Search over pressure for a chosen mean nearest-neighbour distance of HfTiPb2O6 (P4/mmm)

At what pressure does the mean nearest-neighbour distance of HfTiPb2O6 (P4/mmm) come to 2.149 Å within 0.001 Å? I determined this with SevenNet-0 calculations in SevenNet. The available runs cover 0, 1.5, 3, 4.5 and 6 GPa and nothing in between.

The run at 0 GPa comes out at 2.167 Å. With the value too high, I used what is known from physics: pressure usually brings the atoms closer together. That pointed me to 3 GPa, and the run gave 2.155 Å. From a straight line through the last two runs I expect the target near 4.5 GPa, so I go to 4.5 GPa, the closest available. The result is 2.149 Å. With 2.149 Å at 4.5 GPa, the target is met after three runs.